Calculations with r2SCAN in VASP are used to find out which biaxial strain in the (001) plane brings the mean nearest-neighbour distance of Ge (P4_32_12) to 2.493 Å, to within 0.001 Å. No settings other than -0.5, 0, +0.5 and +1 % can be used in the calculations.

A first run is made at 0 %, and it gives 2.482 Å.

The current result is too low. From physics it is known that stretching a crystal usually moves its atoms apart. Following this, the next run used +0.5 % and gave 2.493 Å.

With this value inside the tolerance, the search is finished.